The goal is a minimum direct gap of 1.89 eV, within 0.20 eV, among 9 crystals that contain germanium. We calculate candidates one by one with PBEsol in SIESTA 5.4.2. Earlier calculations give the volume per atom for every candidate, as the following table shows.

| candidate | structure | volume per atom (Å³) |
|---|---|---|
| Zr3GeO8 | I-42m | 10.93 |
| Zr2TiGeO8 | Cm | 13.16 |
| GeSnTe2 | Cm | 28.99 |
| GePbO2 | Cmc2_1 | 15.92 |
| HfSi2GeO8 | P2/m | 9.43 |
| Ti3GeO8 | P2/m | 10.21 |
| Si3GeO8 | R3m | 18.23 |
| Ge2SnTe3 | P-3m1 | 28.18 |
| TiNiGe | half-Heusler | 14.68 |

The choice of candidates follows earlier results for crystals that contain germanium, in which those with a larger volume per atom mostly show a smaller minimum direct gap.

First comes Ti3GeO8, with a result of 1.51 eV. Too low, so we pick HfSi2GeO8, with a smaller volume per atom of 9.43 Å³, and get 1.81 eV. That makes this crystal the one we want, and we stop here.